Search over biaxial strain in the (001) plane for a target density in K2WO4 (C2/m)

Calculations with PBEsol in the unnamed code serve to locate the biaxial strain in the (001) plane at which K2WO4 (C2/m) reaches a density of 4.164 g/cm³, within 0.008 g/cm³. Only the settings -0.8, 0, +0.8 and +1.6 % were available for the runs.

A first run is made at -0.8 % and gives 4.314 g/cm³. With the value too high, the choice of the next setting follows from the fact that stretching a crystal usually lowers its density. It is 0 %, with a result of 4.262 g/cm³. From a linear estimate through the last two runs, the target lies near +1.51 %, so the next run is at +1.6 %, the closest setting available. It gives 4.160 g/cm³. That result lies close enough to 4.164 g/cm³, so no further run is needed.